We want the pressure that brings the mean nearest-neighbour distance of Ga6InAs7 (R3m) to 2.4404 Å, with a tolerance of 0.0040 Å. To find it, we run calculations with MACE-MPA-0 in MACE 0.3.16 at several settings. Only the settings 0, 2, 4, 6 and 8 GPa are open to us, so we work with these.

As a starting point we take 2 GPa, which gives 2.4714 Å. The value so far is too high. Since pressure usually brings the atoms closer together, the next setting should be 6 GPa. It gives 2.4325 Å.

With the target between the values at 2 GPa and 6 GPa, we choose 4 GPa next. This gives 2.4508 Å. Settings 4 GPa and 6 GPa sit next to each other and bracket the target of 2.4404 Å, but both results fall outside the tolerance. So there is no setting to report, only the closest one, 6 GPa, which gives 2.4325 Å. Interpolating linearly between the two gives an estimate of about 5.1 GPa.